This search asks which of 11 crystals that contain boron reaches a maximum zone-centre phonon frequency without LO shift of 870.43 cm⁻¹, within 30.00 cm⁻¹. The maximum zone-centre phonon frequency without LO shift is computed for a single candidate at each step, with MACE-MPA-0 in MACE. Earlier calculations give the volume per atom of each candidate, listed below.

| candidate | structure | volume per atom (Å³) |
|---|---|---|
| LaAl2BO6 | R32 | 10.32 |
| In2BAsP2 | P3m1 | 22.48 |
| FeNiB | Cm | 8.94 |
| Al4B4As3N5 | P3m1 | 12.01 |
| Al2B4PN5 | P3m1 | 8.94 |
| AlGaBSb3 | C222_1 | 25.63 |
| CoRuB2 | P2_1/m | 8.85 |
| Zn2AgBO4 | I-42m | 10.88 |
| AlIn2BSb4 | P-4m2 | 29.69 |
| Ni6Pb2B | P-62m | 13.65 |
| HfFeB | P-62m | 11.76 |

Earlier results for crystals that contain boron show that those with a larger volume per atom mostly have a lower maximum zone-centre phonon frequency without LO shift. We use this to guide the choice. The search begins with Al2B4PN5, which gives 1125.14 cm⁻¹. With the result above the target, the next choice is Ni6Pb2B, which has a larger volume per atom of 13.65 Å³. Its result is 458.58 cm⁻¹. Linear estimate from the last two results: a volume per atom of about 10.74 Å³. The nearest remaining candidate is Zn2AgBO4, with 10.88 Å³, and it gives 828.12 cm⁻¹. Drawing a straight line through the two latest results suggests a volume per atom of about 10.56 Å³. The closest remaining candidate is LaAl2BO6 (10.32 Å³), which gives 890.33 cm⁻¹. With this result within the tolerance, we have found our crystal after four runs in total.